The task is to find, among 12 crystals that contain indium, a crystal whose estimated Vickers hardness lies within 0.1 GPa of 5.2 GPa. Candidates are calculated one after the other with PET-MAD-S 1.6 in UPET. The table below collects the volume per atom of the candidates, as found in earlier calculations.

| candidate | volume per atom (Å³) |
|---|---|
| AlGaIn4Sb2As4 (P3m1) | 28.66 |
| Ga2In2SbAs3 (Pmm2) | 27.06 |
| AlGaIn4Sb6 (P3m1) | 33.03 |
| GaIn6As5P2 (R3m) | 26.85 |
| Ga2InSbP2 (Imm2) | 24.44 |
| Al5InAs6 (Pmm2) | 23.75 |
| In4SbAsP2 (P-42m) | 28.53 |
| Ga2In3P5 (Imm2) | 23.40 |
| In4AsN3 (P-43m) | 18.32 |
| Al3In4As7 (C2) | 25.88 |
| AlIn4As4P (R3m) | 26.72 |
| Ga3In2AsN4 (P1) | 14.84 |

Since earlier results for crystals that contain indium show that those with a larger volume per atom mostly have a lower estimated Vickers hardness, the volume per atom of each candidate offered a guide to where its estimated Vickers hardness would lie.

For the first candidate, AlGaIn4Sb6, the calculated estimated Vickers hardness is 3.4 GPa. The result lies below the target. The next candidate therefore has a smaller volume per atom: AlGaIn4Sb2As4, at 28.66 Å³, which gives 3.9 GPa. The last two results, joined by a straight line, point to a volume per atom of about 17.30 Å³. Running In4AsN3 (18.32 Å³), the nearest remaining, gives 6.2 GPa. A straight line through the last two results puts the target at a volume per atom of about 22.82 Å³. Of the candidates left, Ga2In3P5 comes nearest (23.40 Å³), and it gives 5.7 GPa. According to a straight line through the last two results, a volume per atom of about 28.48 Å³ should meet the target. The closest of the remaining crystals is In4SbAsP2, with 28.53 Å³, which gives 3.8 GPa. A straight line through the last two results puts the target at a volume per atom of about 24.75 Å³. Of the candidates left, Ga2InSbP2 comes nearest (24.44 Å³), and it gives 5.2 GPa. The crystal therefore meets the condition, and no further candidates need to be checked.